This section looks for a work function of 4.635 eV, within 0.020 eV, among 12 films that contain aluminium. We compute the work function of each candidate separately, with PBEsol in the unnamed code. Earlier calculations give the mean nearest-neighbour distance of each candidate. The table lists these values.

| candidate | crystal structure | film | mean nearest-neighbour distance (Å) |
|---|---|---|---|
| Ti5Al12Co5Pt8(010) | – | 10 Å, Pt at the surface | 2.45 |
| AlAg3(311) | – | 10 Å, Al at the surface | 2.66 |
| Al6NiCuPt2(11-20) | P3m1 | 6.2 Å | 2.46 |
| AlPt5Si4(110) | – | 8 Å, Al at the surface | 2.36 |
| Al13Co6Ni3Pt2Ir6(110) | – | 8 Å, Pt at the surface | 2.44 |
| Ti5Al12Co5Ge8(010) | – | 10 Å, Ge at the surface | 2.51 |
| Al5Co2NiIr2(110) | P2/m | 7.9 Å | 2.42 |
| TiAlCoRu(110) | F-43m | 4.2 Å | 2.39 |
| AlSb(010) | Cm | 4.8 Å | 2.67 |
| Ti5Al12Co5Si8(010) | – | 10 Å, Si at the surface | 2.46 |
| TiAl4Co(010) | – | 10 Å, Al at the surface | 2.51 |
| Al13Co6Ni3Ag2Ir6(110) | – | 8 Å, Ag at the surface | 2.45 |

For films that contain aluminium, a larger mean nearest-neighbour distance mostly goes with a smaller work function. The search uses this trend to pick candidates. We start with Al13Co6Ni3Ag2Ir6(110). The calculated work function is 4.486 eV. The value falls short of the target. A smaller mean nearest-neighbour distance is called for. TiAlCoRu(110) has 2.39 Å and gives 4.646 eV. The crystal matches the target within the tolerance. The search ends.